**Searching among crystals of space group I4/mmm that contain carbon for a chosen elastic constant C44**

To find which of 9 crystals of space group I4/mmm that contain carbon reaches an elastic constant C44 of 108.05 GPa within 2.00 GPa, candidates are calculated in turn with PET-MAD-S 1.6 in UPET 0.3.1.

The table below gives the formation energy of each candidate, taken from earlier calculations.

```
candidate   formation energy (eV/atom)
Nb4CN2                          -0.990
Ti2Ta3C5                        -0.893
Zr2Ta3C5                        -0.855
Hf2Ta3C5                        -0.894
Hf3Nb2C5                        -0.961
Pb4CI4                          -0.042
Hf5C2N3                         -1.654
Zr2NbMo2C5                      -0.492
Nb2V3C5                         -0.574
```

The search is guided by a trend seen in earlier results for crystals of space group I4/mmm that contain carbon, where a higher formation energy mostly comes with a lower elastic constant C44.

Starting with Zr2NbMo2C5, we obtain 97.67 GPa. To raise the value toward the target, we move to a lower formation energy with Nb2V3C5, whose formation energy is -0.574 eV/atom. Its result is 109.22 GPa. The result falls within the tolerance, so this crystal is the one sought, found after two runs.